Sought is the crystal among 12 crystals that contain sulfur with a minimum direct gap of 1.78 eV, within 0.05 eV. The minimum direct gap is calculated one candidate at a time with r2SCAN in GPAW 26.7.0. Each candidate is listed below together with its known mean atomic mass.

| candidate | structure | mean atomic mass (u) |
|---|---|---|
| Cd5SeS4 | Imm2 | 77 |
| BaFe2S4 | I4/m | 54 |
| Mg2InCuS4 | I-42m | 44 |
| Cd5HgSeS5 | Cm | 83 |
| Pb2SeS | P-4m2 | 131 |
| PtSnS4 | P-4m2 | 74 |
| Zn4SeS3 | P3m1 | 55 |
| CdHgS2 | R3m | 94 |
| CsCu3S2 | P-3m1 | 65 |
| Mg2Cd3Hg3S8 | P222 | 78 |
| K2SnBiAsS6 | P3 | 61 |
| CdHgS2 | Pca2_1 | 94 |

Earlier results for crystals that contain sulfur show that those with a higher mean atomic mass mostly have a smaller minimum direct gap. This is used to guide the choice of candidates.

A minimum direct gap of 1.37 eV is obtained for Mg2Cd3Hg3S8, the first candidate. Since the value is too low, K2SnBiAsS6 is calculated next for its lower mean atomic mass of 61 u. The result is 1.81 eV. This matches 1.78 eV within the tolerance, so the search is concluded with this crystal.